Among 12 crystals that contain fluorine, one with a band gap of 12.544 eV, within 0.400 eV, is sought. Calculations use GLLB-SC in GPAW, one candidate per run. Structural relaxation was done separately, with r2SCAN, before these runs.

Candidates and their mean atomic mass, known beforehand:

```
candidate          structure  mean atomic mass (u)
NaSbF6                 Fm-3m                    32
CaHgF4                P4/mmm                    53
BeF2                  P6_222                    16
MgF2                    Pa-3                    21
CsCdF3      cubic perovskite                    60
Mg6CdHgF16              C2/m                    32
CaPbF6                 Fm-3m                    45
Y3CF5                  P-62m                    42
NaLiMg2F6               Amm2                    19
Ti4Pb2O9F2              C2/m                    46
K3InF6                 Fm-3m                    35
Ca2OF2                  Cmmm                    27
```

For crystals that contain fluorine, earlier results link a higher mean atomic mass to a smaller band gap in most cases. This trend guides which candidate comes next.

1. Starting with BeF2, the calculated band gap is 14.601 eV.
2. The value is too high. MgF2, whose mean atomic mass is higher at 21 u, gives 12.643 eV.

This is close enough to 12.544 eV. The crystal sought has been found after two runs.